From a set of 8 crystals of space group P4mm, a crystal with a band gap of 3.9 eV, allowing a deviation of 0.1 eV, is to be found. Each candidate is calculated individually in VASP at the PBEsol0 level. The crystal structures used here had been relaxed beforehand with PBE.

The mean atomic mass of each candidate is already known and is listed in the following table.

| candidate | mean atomic mass (u) |
|---|---|
| PbTiO3 | 61 |
| Ba2TiSnO6 | 54 |
| MgHfO3 | 50 |
| BaSr3Sc2Nb2O12 | 43 |
| SrTi2PbO6 | 49 |
| Ba3SrSc2Nb2O12 | 48 |
| SrHfO3 | 63 |
| WMoO6 | 47 |

In earlier results for crystals of space group P4mm, the band gap is mostly larger when the mean atomic mass is higher. The selection of candidates is based on this.

The first candidate is Ba2TiSnO6, for which a band gap of 4.3 eV is obtained.

The last result exceeds the target. A candidate with a lower mean atomic mass is therefore calculated: MgHfO3 (50 u), which yields 4.1 eV.

A linear estimate from the last two results places the target near a mean atomic mass of 46 u. The closest remaining candidate is WMoO6, at 47 u, which yields 1.9 eV.

Drawing a straight line through the last two points, the target should sit near a mean atomic mass of 50 u. SrTi2PbO6 is nearest among those left, with 49 u, and comes out at 4.0 eV.

This is within the tolerance around the target of 3.9 eV, so this crystal is the one sought. The search is ended after four runs.